### Search over biaxial strain in the (0001) plane for the strain normal to the plane of MgZnO2 (R-3m)

The question was at which biaxial strain in the (0001) plane the strain normal to the plane of MgZnO2 (R-3m) reached 0.96 %, within 0.10 %. It was answered with RPBE calculations in SIESTA. Runs were available for -2, -1, +1 and +2 %, and only for these.

The run at -1 % came first and yielded 0.48 %.

The value so far was too low. Because a crystal that is stretched in a plane usually gets thinner across it, the next run used -2 %, which gave 1.00 %.

The result lay within the tolerance of the target, so no further runs were made.

Exactly 0.96 % corresponded to about -1.92 %, by interpolation between the runs.